### Finding the strain along [001] under uniaxial stress that gives Au2O3 (Fdd2) a chosen density

For Au2O3 (Fdd2), what strain along [001] under uniaxial stress gives a density of 11.081 g/cm³ within 0.006 g/cm³? Calculations with AM05, done in SIESTA, will tell us. Keep in mind that the search is limited to the settings 0, +0.8, +1.6 and +2.4 %, because runs can only be carried out at these.

A first run at 0 % returns 11.194 g/cm³. The result so far is too high. Since stretching a crystal usually lowers its density, the next setting should lie on the side that corrects this, so we ran +0.8 %, which gave 11.156 g/cm³. From a linear estimate based on the last two runs, about +2.38 % should reach the target. The closest setting available is +2.4 %, giving 11.078 g/cm³. The value is within the tolerance, which completes the search after three runs.